**Finding the right Young's modulus among crystals of four elements**

The goal was to find, among 9 crystals of four elements, a crystal with a Young's modulus of 35.8 GPa, give or take 4.0 GPa. Candidates were calculated one by one with PET-MAD-S 1.6+D3(BJ) in UPET.

For each candidate, the volume per atom was known from previous calculations. These values are collected in the following table.

| candidate | volume per atom (Å³) |
|---|---|
| AlCuSeS (Cc) | 19.550 |
| Bi6Te3Se4S2 (C2/m) | 30.111 |
| Ga6TeSe3S2 (Cm) | 24.383 |
| Cd4Hg2TeS5 (P3m1) | 26.576 |
| Al4GaAsP4 (R3m) | 20.631 |
| Hf3SiGe2N8 (Pm) | 13.931 |
| TaVCdO6 (P-1) | 12.394 |
| ScAl2InN4 (R3m) | 9.974 |
| HfTiBr5Cl3 (P1) | 29.220 |

The choice of candidates drew on a pattern seen earlier in crystals of four elements: where the volume per atom was larger, the Young's modulus was mostly lower. The calculation for Al4GaAsP4, the first candidate, gave 117.3 GPa. That was too high, so the next candidate had a larger volume per atom: Cd4Hg2TeS5, with 26.576 Å³. It gave 37.4 GPa. That was close enough to 35.8 GPa, so this crystal was the one the search had been looking for. It took two runs.